To find a maximum zone-centre phonon frequency without LO shift of 256.9 cm⁻¹ within 8.0 cm⁻¹ among 12 crystals of space group R3m that contain sulfur, candidates are calculated one at a time with PET-OMat-S in UPET 0.3.1.

The table lists the volume per atom of each candidate from previous calculations.

<table>
<tr><th>candidate</th><th>volume per atom (Å³)</th></tr>
<tr><td>CdSn4Te2S3</td><td>27.28</td></tr>
<tr><td>SnPbTeS</td><td>29.99</td></tr>
<tr><td>Mg5Hg3Se4S4</td><td>26.40</td></tr>
<tr><td>Zn5Te2S3</td><td>23.82</td></tr>
<tr><td>NbInCS</td><td>17.84</td></tr>
<tr><td>AgSbS2</td><td>24.19</td></tr>
<tr><td>Cd2SeS</td><td>27.98</td></tr>
<tr><td>Hg2SeS</td><td>28.87</td></tr>
<tr><td>Co3Sn2SeS</td><td>16.28</td></tr>
<tr><td>Hg6PbS7</td><td>28.16</td></tr>
<tr><td>InAuSeS</td><td>21.42</td></tr>
<tr><td>Zn2SeS</td><td>21.88</td></tr>
</table>

The choice uses the trend found earlier for crystals of space group R3m that contain sulfur: a larger volume per atom mostly comes with a lower maximum zone-centre phonon frequency without LO shift.

For the first candidate, SnPbTeS, the maximum zone-centre phonon frequency without LO shift is 160.9 cm⁻¹. Being too low, the result calls for a smaller volume per atom. AgSbS2, with 24.19 Å³, gives 302.3 cm⁻¹. The straight line through the last two results reaches the target near a volume per atom of 26.05 Å³. The nearest candidate left is Mg5Hg3Se4S4 (26.40 Å³), with 355.1 cm⁻¹. Against the rule of thumb, Mg5Hg3Se4S4 moved the result away from the target. The volume per atom is evidently not the only factor, and the search goes on. A larger volume per atom should lower the result, so Hg2SeS (28.87 Å³) is calculated next, giving 225.5 cm⁻¹. A linear estimate from the last two results places the target at a volume per atom of about 28.27 Å³. The closest remaining candidate is Hg6PbS7, at 28.16 Å³, which gives 261.9 cm⁻¹. This crystal matches the target of 256.9 cm⁻¹ within tolerance and is the one sought, found after five runs.